We want to find the pressure at which KLiTe2 (P6_3/mmc) has a band gap of 0.442 eV, give or take 0.040 eV. To get there we run HSE06 calculations in VASP 6.6.1. The geometry of each crystal comes from an earlier relaxation with PBEsol. The settings we can run are 0, 1.5, 3 and 6 GPa, and those are the only ones available to us.

At 6 GPa, our first calculation comes out at 0.000 eV. Since the first run sat at one end of the range and its value was already too low, there is only one direction left to go. So we move to 1.5 GPa, which gives 0.610 eV.

A straight line through the last two runs reaches the target at about 2.7 GPa. The nearest setting we can use is 3 GPa, and it gives 0.441 eV. That is within the tolerance, and the search stops after three runs.